## Tuning the mean nearest-neighbour distance of Zr2SiGe (Pmmm) by share of Zr replaced by Ta

For Zr2SiGe (Pmmm), the question is which share of Zr replaced by Ta gives a mean nearest-neighbour distance of 2.618 Å, with a tolerance of 0.005 Å. The runs use PET-OMAD-S in UPET. Calculations are available only at 0, 25, 50, 75 and 100 %.

The first run, at 0 %, gives 2.743 Å.

At the first setting, which lies at the edge of the range, the value was too high. The search continues on the only side left, with 50 %, and the result is 2.658 Å.

A straight line through the last two runs reaches the target at about 74 %. The nearest available setting is 75 %, which gives 2.627 Å.

The value came closer but not close enough, so the search continues further, at 100 %. It gives 2.604 Å.

The settings 75 % and 100 % are neighbours, and the target of 2.618 Å lies between their results, yet neither result falls within the tolerance. The closer of the two is 75 %, with 2.627 Å. A straight line between the two results would reach the target at about 85 %.